The question addressed here is at which biaxial strain in the (001) plane the in-plane stress of NiAuSn8 (C222) reaches 2.493 GPa, within 0.300 GPa, and calculations with the unnamed code at the LDA level are used to answer it. In practice this question can only be addressed at -2, -1, +1 and +2 %, since these are the only settings at which runs are possible.

The search begins at −1 %, where the result is −1.615 GPa.

The result so far was too low, and since more stretching needs more tensile stress, the next run used +1 %, which gave 1.338 GPa.

A linear estimate based on the two latest runs gives roughly +1.8 %, and the calculation at the closest available setting, +2 %, returns 2.324 GPa.

Since this meets the target of 2.493 GPa within the tolerance, the search ended here, having required three runs in all.

The following table gathers all of the runs just described, kept in their original sequence.

| strain (%) | in-plane stress (GPa) |
|---|---|
| −1 | −1.615 |
| 1 | 1.338 |
| 2 | 2.324 |